Finding the strain along [11-20] under uniaxial stress that gives ZnGeO3 (R3c) a chosen maximum zone-centre phonon frequency without LO shift

Suppose we need the maximum zone-centre phonon frequency without LO shift of ZnGeO3 (R3c) to be 711.91 cm⁻¹, within 1.00 cm⁻¹. We find the strain along [11-20] under uniaxial stress that achieves this by calculating with PBEsol in the unnamed code at one setting after another. Runs were not possible at arbitrary settings. We could use -2, -1, 0, +1 and +2 % and no others.

Our first calculation is at -1 %. The result is 719.34 cm⁻¹. That is higher than we want. One run alone does not show which way the setting should change, so a second run follows at 0 %, giving 713.91 cm⁻¹. Since the last step helped but did not reach the target, we take +2 %, further along, and get 704.46 cm⁻¹. The target lies between the results at 0 % and +2 %, so we next try +1 %, which lies between them. It gives 708.92 cm⁻¹. We were not able to reach the target within the tolerance. It lies between the results for 0 % and +1 %, two neighbouring settings, and no setting exists between them. The best we can report is 0 %, with 713.91 cm⁻¹. A linear estimate places the target of 711.91 cm⁻¹ at about +0.4 %.